The density of PbZrO3 (Amm2) should come to 7.873 g/cm³, within 0.009 g/cm³. I searched for the biaxial strain in the (010) plane that does this, using PBEsol in VASP. Keep in mind that the settings are limited to -1, -0.5, 0, +0.5 and +1 %.

I started at +1 %. That gave 7.853 g/cm³. The value so far is too low. We know that stretching a crystal usually lowers its density. So I tried 0 % next. It gives 7.947 g/cm³. The target lies between the results at 0 % and +1 %. So I tried +0.5 %, which lies between them. It gave 7.900 g/cm³. Neither +0.5 % nor +1 % is within the tolerance, though 7.873 g/cm³ lies between their results. They are neighbours, so nothing is left to try. The nearer one is +1 %, at 7.853 g/cm³. A linear estimate gives about +0.79 %.